Calculations with PBEsol in VASP are used to find which of 11 crystals of space group Pm reaches a mean nearest-neighbour distance of 2.1528 Å, within 0.0200 Å. We go through the candidates one by one.

We start from what is known. The following table lists the mean atomic mass of each candidate.

| candidate | mean atomic mass (u) |
|---|---|
| AlGaIn2Sb4 | 102 |
| BaHf2PbO6 | 80 |
| AlGa2BP3N | 36 |
| ZrHf3CN3 | 85 |
| TiSi2SnO8 | 29 |
| AlGaIn2As2N2 | 63 |
| Al3Ga2In3As6P2 | 67 |
| Ni2IrRuSi4 | 65 |
| ZrSi7Ge3C5 | 35 |
| Co6Pd3Ir | 87 |
| MgHg3O4 | 86 |

We can make use of earlier results for crystals of space group Pm. In those, the mean atomic mass and the mean nearest-neighbour distance mostly rise together, so a higher mean atomic mass points to a larger mean nearest-neighbour distance. We start the search with ZrHf3CN3 and obtain 2.2571 Å. The value is above the target. We therefore choose BaHf2PbO6, which has a lower mean atomic mass of 80 u, and obtain 2.1621 Å. This crystal meets the target of 2.1528 Å. The search took two runs.